For ZrNCl (R-3m), we seek the biaxial strain in the (0001) plane that yields a mean nearest-neighbour distance of 2.326 Å to within 0.004 Å, by means of r2SCAN+D3(BJ) calculations in VASP. The search is restricted to the discrete settings -4.5, -3, -1.5 and 0 %.

The search begins at 0 %, where the value is 2.336 Å.

The result to date is too high. It is established that stretching a crystal usually moves its atoms apart, so the search continues with -1.5 %, for which a value of 2.315 Å is obtained.

Neither of the neighbouring settings -1.5 % and 0 % reproduces 2.326 Å within the tolerance, although their results lie on either side of it. The closest value, 2.336 Å, is that of 0 %. A linear estimate between the two places the target at about -0.7 %.